I wanted the share of Te replaced by Se at which Cs2Te3 (Cmc2_1) has a lattice parameter a of 8.232 Å, to within 0.040 Å. To find it, I ran r2SCAN in VASP. I have 0, 16.7, 50, 83.3 and 100 % to choose from when setting up runs, and nothing in between.

I began with 100 % and got 8.051 Å. The next run uses 50 % and gives 8.332 Å. I chose it because the first run, made at the extreme setting, gave a result that was too low, so only settings on one side were left. Drawing a straight line through the last two results puts the target near 68 %. So next is 83.3 %, giving 8.117 Å. Result of the search: no setting fits. 8.232 Å falls between the results for the neighbouring settings 50 % and 83.3 %, outside the tolerance of both. Closest is 50 % (8.332 Å). A straight line through the two results crosses the target at about 65 %.